## Which biaxial strain in the (001) plane brings ZnCd2SnO4 (Pm) to the target strain normal to the plane?

The aim is to find the biaxial strain in the (001) plane at which ZnCd2SnO4 (Pm) reaches a strain normal to the plane of -1.5 %, to within 0.3 %. We use MACE-MPA-0+D3(BJ) calculations, run in MACE. Calculations are only available at the following settings: -2.4, -1.2, +1.2 and +2.4 %.

The starting point is -1.2 %, with a result of 1.4 %. The value so far is too high. Since a crystal that is stretched in a plane usually gets thinner across it, the next setting to try is +2.4 %, which gave -2.8 %. From a straight line through the two latest points, the target should lie near +1.3 %. At +1.2 %, the nearest available setting, we get -1.4 %. That is within the tolerance, so the search stops here.

The table below lists every run from this section in the order it was carried out.

```
strain (%)  normal strain (%)
-1.2                      1.4
2.4                      -2.8
1.2                      -1.4
```